**Hf3SnO8 (P3m1): locating a target band gap as a function of share of Hf replaced by Ti**

This search addresses the share of Hf replaced by Ti at which Hf3SnO8 (P3m1) attains a band gap of 3.798 eV (tolerance 0.010 eV), using VASP at the PBEsol level. The search was confined to the discrete settings 0, 33.3, 66.7 and 100 %.

An initial run at 66.7 % yields 3.774 eV. A value below the target is obtained, so a second point is required to establish the trend. At 33.3 %, 3.803 eV results. This result is within the tolerance, so the search was concluded.